Matching a desired band gap within a set of crystals that contain gallium

Among 10 crystals that contain gallium, I looked for one with a band gap of 1.860 eV within 0.080 eV, calculating the band gap with r2SCAN in the unnamed plane-wave code for one candidate at a time.

The formation energy of every candidate is known from earlier calculations and is given in the following table.

```
candidate          formation energy (eV/atom)
Ga5InN6 (P3m1)                          −0.51
Ga2O3 (R3m)                             −2.00
Ga2Se2S (Imm2)                          −0.74
Sc2GaIn2N5 (C2/m)                       −0.83
Ga6AsPN4 (P3m1)                         −0.31
Ga4Co6Ge3Sn (C2)                        −0.05
MgGa2Te3Se (P1)                         −0.67
Ga3In5Pt4 (P-43m)                       −0.57
Ga2Cu2SeS3 (C2)                         −0.69
HfZn3AlGa2 (P1)                         −0.18
```

I chose candidates using a trend seen in earlier results for crystals that contain gallium: those with a higher formation energy mostly have a smaller band gap.

1. The search opened with Ga3In5Pt4, which yielded 0.000 eV.
2. With the result too low, I selected Ga2O3, which has a lower formation energy of −2.00 eV/atom. It yielded 2.701 eV.
3. Since the result is above the target, the next candidate was Sc2GaIn2N5, with a higher formation energy of −0.83 eV/atom. This gave 1.883 eV.

This agrees with 1.860 eV within the tolerance, so no further candidates needed to be examined.